Selecting crystals that contain antimony by their minimum direct gap: a worked example

Goal: among 12 crystals that contain antimony, find one whose minimum direct gap is 3.5 eV within 0.1 eV. Method: G0W0@PBE calculations in VASP, one candidate after another. All structures had first been relaxed with PBEsol. The properties were then calculated with another method.

The following table shows each candidate with its known mean atomic mass.

| candidate | structure | mean atomic mass (u) |
|---|---|---|
| Al2GaInSb4 | Pmm2 | 90.7 |
| TaSbO5 | Amm2 | 54.7 |
| Na3SbS4 | I-43m | 39.9 |
| CaSb2O6 | P-31m | 42.2 |
| AlGaInSb3 | Cm | 96.1 |
| BaLiSb | P6_3/mmc | 88.7 |
| B2SbP | R3m | 43.6 |
| AlGaSbP | R3m | 62.4 |
| BSb | zinc blende | 66.3 |
| Al2SbP | P-4m2 | 51.7 |
| TaSbO5 | Pm | 54.7 |
| Ga4SbAs2P | Pmm2 | 72.7 |

For crystals that contain antimony, earlier results give a useful rule: when the mean atomic mass is higher, the minimum direct gap is mostly smaller. The choice below follows this rule.

The first candidate is Al2GaInSb4. Its minimum direct gap comes out as 1.1 eV. Too low. Following the rule of thumb, we pick TaSbO5 (Amm2), with a lower mean atomic mass of 54.7 u. The result is 3.5 eV. This crystal meets the target of 3.5 eV within the tolerance. The search ends here, after two runs.